### Search for the pressure that gives MoC (WC type) a target mean nearest-neighbour distance

The question is at which pressure the mean nearest-neighbour distance of MoC (WC type) reaches 2.176 Å, within 0.001 Å. Calculations with PBEsol in ABINIT answer it. Runs are possible only at the following settings: 0, 2.5, 5 and 10 GPa.

The first setting is 0 GPa. It yields 2.182 Å. The current value is too high. It is known that pressure usually brings the atoms closer together. The next setting is chosen on that basis. The run uses 2.5 GPa. It gives 2.178 Å. The last step went the right way but not far enough. The next run is at 10 GPa, further on. It gives 2.164 Å. One result is above the target and one below, at 2.5 GPa and 10 GPa. The next setting, 5 GPa, lies between them. It gives 2.173 Å. The search ends without a match. The target, 2.176 Å, falls between the results for 2.5 GPa and 5 GPa. These two settings are adjacent. Neither lies within the tolerance. The best result is 2.178 Å, obtained with 2.5 GPa. Interpolating linearly gives about 3.5 GPa.

The table below lists all runs described above, in the order in which they were made.

```
pressure (GPa),mean nearest-neighbour distance (Å)
0,2.182
2.5,2.178
10,2.164
5,2.173
```